# Which of the crystals that contain gallium has the wanted formation energy?

This example searches among 13 crystals that contain gallium. The goal is a formation energy of −2.65 eV/atom, within 0.10 eV/atom. Each run calculates one candidate with MACE-MPA-0 in MACE 0.3.16.

Start with what is known. Earlier calculations give the following mean nearest-neighbour distances for the candidates.

| candidate | structure | mean nearest-neighbour distance (Å) |
|---|---|---|
| Ga2Ge2O7 | Fd-3m | 1.93 |
| GaIn3Sb2As2 | P3m1 | 2.68 |
| Al2Ga2SbAs3 | Pm | 2.50 |
| ScAlGa2O6 | R3 | 1.94 |
| Ga3CuP2Se2 | P-4m2 | 2.40 |
| AlGa3Sb3As | R3m | 2.61 |
| GaCuS2 | P3m1 | 2.28 |
| AlGa4Sb5 | I-4 | 2.68 |
| YSc3Ga2N6 | P3m1 | 2.23 |
| Ga4CdAs4Se | R3m | 2.50 |
| Al2GaInS6 | Cm | 2.33 |
| Sr3GaPO7 | P6_3mc | 1.84 |
| YScGa2N4 | Cmmm | 2.23 |

Earlier results for crystals that contain gallium show that those with a larger mean nearest-neighbour distance mostly have a higher formation energy. We use this to choose the next candidate.

For Ga2Ge2O7, the first candidate, we get −1.68 eV/atom. The result lies above the target. So we turn to Sr3GaPO7, which has a smaller mean nearest-neighbour distance of 1.84 Å. Its value is −2.71 eV/atom. This crystal meets the target of −2.65 eV/atom. We stop after two runs.